Candidates from 11 sheets that contain hafnium are calculated one by one with HSE06@PBE in GPAW until one has an ionisation energy of 6.683 eV within 0.030 eV. The calculations use structures previously relaxed with r2SCAN+D3(BJ). The band gap of each candidate, known from earlier calculations, is listed below.

| candidate | form | band gap (eV) |
|---|---|---|
| HfSeS | 5 layers | 1.41 |
| ZrHf3Se3S5 | single layer | 1.60 |
| Hf3SeS5 | 3 layers | 1.95 |
| HfPtS4 | single layer | 1.61 |
| ZrHf2Te2S4 | 2 layers | 1.25 |
| HfSe2 | 3 layers | 1.31 |
| Hf2SnS6 | single layer | 1.97 |
| ZrHf4Se10 | 2 layers | 1.33 |
| ZrHf2Se6 | single layer | 1.40 |
| ZrHfSe3S | 2 layers | 1.34 |
| ZrHfSe4 | 2 layers | 1.29 |

For sheets that contain hafnium, earlier results indicate that the ionisation energy is mostly higher where the band gap is larger. This guides the choice.

For the first candidate, ZrHfSe3S, the ionisation energy is 6.135 eV. This is too low, so a crystal with a larger band gap follows: HfPtS4 (1.61 eV), which gives 6.553 eV. The value falls short of the target, so Hf3SeS5, with a larger band gap of 1.95 eV, comes next and gives 6.702 eV. This is the crystal sought, and the search ends.